Finding the pressure that gives Ta (bcc) the wanted lattice parameter a

The question is at which pressure the lattice parameter a of Ta (bcc) reaches 3.29 Å, within 0.01 Å. We answer it with r2SCAN calculations in GPAW. We can only run the calculation at a fixed set of settings, namely 0, 4, 8 and 12 GPa.

At 0 GPa, the first calculation comes out at 3.31 Å.

The value so far is too high. We know that pressure usually shortens the lattice parameters, so the next setting should lie on the side that corrects this. That points to 8 GPa, which gives 3.27 Å.

If we draw a straight line through the last two runs, it reaches the target at about 4.0 GPa. The nearest setting we can use is 4 GPa, and that gives 3.29 Å.

This result is within the tolerance, which ends the search.

For reference, here is every run in the order it was made.

| pressure (GPa) | a (Å) |
|---|---|
| 0 | 3.31 |
| 8 | 3.27 |
| 4 | 3.29 |